Suppose we need the isotopically pure lattice thermal conductivity at 300 K of Al2O3 (R-3c) to be 22 W/(m K), to within 1 W/(m K). At which biaxial strain in the (0001) plane does that happen? Calculations with PET-MAD-S 1.6 in UPET can tell us. Before you choose, check which settings are available. The calculations exist only for 0, +0.8, +1.6 and +2.4 %.

Starting at +0.8 %, the result is 29 W/(m K). That is too high. With only one run, we do not yet know which way to go, so a second run is made at +2.4 %. It gives 23 W/(m K). Since this lies within the tolerance, no further runs are needed.